## Screening of crystals that contain ruthenium for a target density of states near the Fermi level

The task is to find which of 14 crystals that contain ruthenium has a density of states near the Fermi level of 0.23 states/eV per atom, within 0.04 states/eV per atom. The density of states near the Fermi level is calculated for one candidate at a time with r2SCAN in Quantum ESPRESSO. The calculations were performed on structures previously relaxed with PBE. Known values of the mean atomic mass for all candidates are given in the following table.

| candidate | mean atomic mass (u) |
|---|---|
| CoRu (CsCl type) | 80 |
| MnCoNiRu (Pmmm) | 68 |
| ScRu (CsCl type) | 73 |
| Cu6PdRuN2 (P4/mmm) | 62 |
| NiPtRu2 (P2/m) | 114 |
| Ba2TaRuO6 (Fm-3m) | 65 |
| Sr2TiRuO6 (I4/m) | 42 |
| Sc2Cu3Ru3C2 (P4mm) | 61 |
| TaRu (P4/mmm) | 141 |
| NiPdPtRu3 (Pmm2) | 111 |
| RuH3 (R-3c) | 26 |
| Co3RuSi4 (R3) | 49 |
| Mn6PdRuN2 (P4/mmm) | 57 |
| TiNb3Ru4 (P4/mmm) | 91 |

For crystals that contain ruthenium, earlier results indicate that a higher mean atomic mass mostly goes with a higher density of states near the Fermi level. The next candidate is chosen on this basis.

Starting with MnCoNiRu, the result is 1.07 states/eV per atom.

Too high. Moving to a lower mean atomic mass, the next run is RuH3 (mean atomic mass 26 u), with a result of 0.25 states/eV per atom.

The result matches the target, which identifies this crystal as the one sought and ends the search.